My question here is simple: what strain along [100] under uniaxial stress brings the band gap of Zr2HfTiO8 (I-42m) to 4.378 eV, give or take 0.006 eV? To find out, I ran mBJ calculations in VASP. The geometries were relaxed beforehand, using r2SCAN. Only the following settings could be computed: -3, -1.5, 0, +1.5 and +3 %.

At +1.5 %, the result is 4.332 eV. That is too low, and one run does not tell me which way to go, so I tried +3 % next. It gives 4.288 eV. By a straight line through the last two points, the target should lie around -0.1 %. At 0 %, the nearest setting, the result is 4.376 eV. That is close enough to the target of 4.378 eV, so the search ends after three runs.